Our task is to find the biaxial strain in the (0001) plane for which the maximum zone-centre phonon frequency without LO shift of HfS2 (CdI2 type) comes to 358.35 cm⁻¹, allowing a deviation of 0.70 cm⁻¹. The calculations are done with LDA in SIESTA 5.4.2. Runs were not possible at arbitrary settings. We could use -3, -2, -1 and 0 % and no others.

The first run, at 0 %, gives 343.06 cm⁻¹. With the starting setting at one extreme and its result too low, the remaining options all lay in one direction. Following that direction, -2 % was run next and gave 353.30 cm⁻¹. From a linear estimate based on the last two runs, about -3.0 % should reach the target. The closest setting available is -3 %, giving 358.02 cm⁻¹. The value is within the tolerance, which completes the search after three runs.